# Finding a crystal with a chosen lattice parameter c among crystals with the rutile structure

We have 9 crystals with the rutile structure. We want one with a lattice parameter c of 2.724 Å, give or take 0.020 Å. Each candidate is calculated in turn, using revPBE in SIESTA 5.4.2.

We already know the mean atomic mass for every candidate. Here it is:

| candidate | mean atomic mass (u) |
|---|---|
| WO2 | 71.95 |
| TiO2 | 26.62 |
| IrSe2 | 116.72 |
| IrO2 | 74.74 |
| Hf2N | 123.66 |
| SiO2 | 20.03 |
| HfO2 | 70.16 |
| NbO2 | 41.63 |
| ZrO2 | 41.07 |

In earlier results for crystals with the rutile structure, mean atomic mass and lattice parameter c mostly rise together. So we pick candidates by their mean atomic mass.

First up: IrO2. We get a lattice parameter c of 3.188 Å.

Above the target, so the next candidate should have a lower mean atomic mass. SiO2, at 20.03 u, gives 2.709 Å.

That is our crystal. In total we made two runs.